**Mean nearest-neighbour distance of Sc2AlN3 (C2/c) versus biaxial strain in the (100) plane: search for a target value**

Runs with PET-MAD-S 1.6 in UPET determine at which biaxial strain in the (100) plane the mean nearest-neighbour distance of Sc2AlN3 (C2/c) comes to 2.1185 Å, within 0.0009 Å. Only the settings 0, +0.5, +1 and +1.5 % are accessible to the calculations.

At +1.5 %, the first run yields 2.1300 Å. The current value is too high, and stretching a crystal usually moves its atoms apart. The search therefore moves to +0.5 %, which yields 2.1185 Å. With the target of 2.1185 Å met within tolerance, no further run is needed. The search took two runs.